Finding the biaxial strain in the (0001) plane at which Mg2Zn2Se3S (P3m1) reaches a given density

The task is to determine the biaxial strain in the (0001) plane that brings the density of Mg2Zn2Se3S (P3m1) to 3.970 g/cm³, allowing a deviation of 0.005 g/cm³. Each run is a PET-MAD-S 1.6 calculation in UPET. Consider only -1, -0.5, 0, +0.5 and +1 %, since runs at any other setting are not possible here.

At -1 %, the calculation yields 3.987 g/cm³.
The current result is too high. It is known that stretching a crystal usually lowers its density. The search therefore moves to -0.5 %, which gives 3.960 g/cm³.
Result. Between -1 % and -0.5 % there is no further setting, and the target 3.970 g/cm³ lies between their results. Neither is within the tolerance. The best available choice is -0.5 %, which gives 3.960 g/cm³. Interpolating linearly, the target corresponds to about -0.69 %.